### Screening crystals of space group Cmmm that contain sulfur for a given Young's modulus

The aim is to find, among 14 crystals of space group Cmmm that contain sulfur, one with a Young's modulus of 80.0 GPa, within 3.0 GPa. Candidates are calculated one after the other with MACE-MPA-0 in MACE.

Known values of the formation energy, from previous calculations, for all candidates:

```json
[
  {"candidate": "TaNb3S8", "formation energy (eV/atom)": -0.8741},
  {"candidate": "BiSbS2O2", "formation energy (eV/atom)": -0.5917},
  {"candidate": "SiGeS2O2", "formation energy (eV/atom)": -0.9809},
  {"candidate": "SnPb5Se2S4", "formation energy (eV/atom)": -0.5285},
  {"candidate": "AlWS4", "formation energy (eV/atom)": -0.5552},
  {"candidate": "Pb6Te4SeS", "formation energy (eV/atom)": -0.4425},
  {"candidate": "Bi4TeSO4", "formation energy (eV/atom)": -1.0436},
  {"candidate": "ZrTiSe2S2", "formation energy (eV/atom)": -1.1639},
  {"candidate": "TiNbS4", "formation energy (eV/atom)": -1.0295},
  {"candidate": "ZrTiS2O2", "formation energy (eV/atom)": -2.1098},
  {"candidate": "LiTa2AgS6", "formation energy (eV/atom)": -0.6246},
  {"candidate": "GeSnS2O2", "formation energy (eV/atom)": -0.7886},
  {"candidate": "HfTiS2O2", "formation energy (eV/atom)": -2.1769},
  {"candidate": "NbVS4", "formation energy (eV/atom)": -0.8060}
]
```

The search is guided by earlier results for crystals of space group Cmmm that contain sulfur, in which a higher formation energy mostly came with a lower Young's modulus.

The calculation for ZrTiS2O2 comes first and yields 122.0 GPa. Since the value is above the target, the search moves to a higher formation energy. ZrTiSe2S2, at -1.1639 eV/atom, yields 82.1 GPa. This matches 80.0 GPa within the tolerance. The search ends here.